Finding the biaxial strain in the (010) plane at which ZnPdPb8 (C222) reaches a target volume per atom

In this protocol the biaxial strain in the (010) plane is varied until the volume per atom of ZnPdPb8 (C222), calculated with PET-OMAD-S in UPET 0.3.1, matches 27.647 Å³ within 0.030 Å³. The setup permits computations at 0, +0.8, +1.6 and +2.4 %, and no further settings are included in the series.

We begin at +0.8 %, where the calculation yields 27.814 Å³.

As the current result is too high and stretching a crystal usually gives it more volume, the search continues on the side this indicates, with 0 %. That run gives 27.627 Å³. This lies within the tolerance around the target of 27.647 Å³, so the search ends here after two runs.